For Li2CuSb (F-43m), we look for the biaxial strain in the (001) plane that gives a minimum optical phonon frequency of 138.1 cm⁻¹ (within 0.5 cm⁻¹). Calculations with PET-MAD-S 1.6+D3(BJ) in UPET will tell us. We can only run the calculation at a fixed set of settings. These are -1, 0, +1 and +2 %.

Our starting point is 0 %. There the value is 135.9 cm⁻¹.
Too low. We need a second point to see which way the value moves. At -1 % it is 138.4 cm⁻¹.
This is within the tolerance, and the search ends. In total we made two runs.
For the exact target of 138.1 cm⁻¹, interpolation between the runs gives about -0.88 %.